The target is an ionisation energy of 5.48 eV for InN (zinc blende), with a tolerance of 0.01 eV. The setting varied is thickness of a film with (110) faces. Each run is a PBEsol calculation in Quantum ESPRESSO. Calculations can be run at 3.5, 7.1, 10.6 and 14.1 Å and at no other settings.

The first calculation is done at 10.6 Å. It gives 5.25 eV.
This falls short of the target. To learn which way the value moves, the next run is at 14.1 Å. The result is 5.22 eV.
Moving that way made things worse. The other side is tried next, at 3.5 Å. The result is 5.49 eV.
That is within the allowed distance from 5.48 eV. The search is complete.

All runs described above are listed below in the order they were made.

| thickness (Å) | ionisation energy (eV) |
|---|---|
| 10.6 | 5.25 |
| 14.1 | 5.22 |
| 3.5 | 5.49 |